**How the biaxial strain in the (0001) plane is chosen to give MoP (WC type) a wanted density**

A value of the biaxial strain in the (0001) plane is looked for at which the density of MoP (WC type) lies within 0.020 g/cm³ of 7.550 g/cm³. The calculations are done in GPAW 26.7.0 with PBEsol. For this question, the settings at which runs can be carried out are -3, -2, -1 and 0 %, and no others.

First, the calculation is run at 0 %, giving 7.441 g/cm³.

The result obtained so far is too low. This can be corrected by using the fact that stretching a crystal usually lowers its density. On that basis −1 % is chosen, giving 7.543 g/cm³. This is within the tolerance, so the search is complete.